# Debye temperature across a set of crystals of space group P4/mmm

Using MACE-MPA-0 in MACE 0.3.16, the Debye temperature of 16 crystals of space group P4/mmm is calculated one candidate at a time until one lies within 10 K of 279 K. The known mean atomic mass of the candidates is as follows.

```
candidate   mean atomic mass (u)
ZrNbRu2                     96.6
NaEuGa6                     74.2
NiW                        121.3
CuPbO2                      75.7
LaHf2AgO6                   70.0
CsGeI2Br                   107.8
TiAlAg2                     72.6
Al6RhIr5                   102.2
CsKNb2O6                    45.4
CaNb2PbO6                   52.9
ZrZn2Ga                     72.9
NaInO                       51.3
TiTaPb2O6                   73.9
Fe2NiCuPt4                 126.8
Sc2GaCo                     54.6
ScInN2                      46.9
```

Since earlier results for crystals of space group P4/mmm mostly pair a higher mean atomic mass with a lower Debye temperature, the candidates are chosen accordingly.

We start with TiTaPb2O6, which gives 388 K. Being above the target, this calls for a higher mean atomic mass. ZrNbRu2, at 96.6 u, gives 260 K. Being below the target, this calls for a lower mean atomic mass. CuPbO2, at 75.7 u, gives 283 K. This crystal satisfies the tolerance and is the one looked for, and the search concludes after three runs.